Search for the biaxial strain in the (100) plane that brings the maximum zone-centre phonon frequency without LO shift of SnO2 (rutile) to 724.73 cm⁻¹, within 0.90 cm⁻¹, using PET-OMat-S+D3(BJ) calculations in UPET. Calculations are limited to the settings -3.6, -2.4, -1.2 and 0 %.

Starting at -3.6 % gives 743.39 cm⁻¹. An end setting was used first and its value is too high. Only one side is left to search, and -2.4 % comes next, with 742.94 cm⁻¹. Still short of the target after the last step, so further in the same direction, to -1.2 %. Result: 734.37 cm⁻¹. The last two runs, joined by a straight line, meet the target at roughly +0.1 %. Using 0 %, the nearest available, gives 724.78 cm⁻¹. This is close enough to 724.73 cm⁻¹, so the search ends here, after four runs.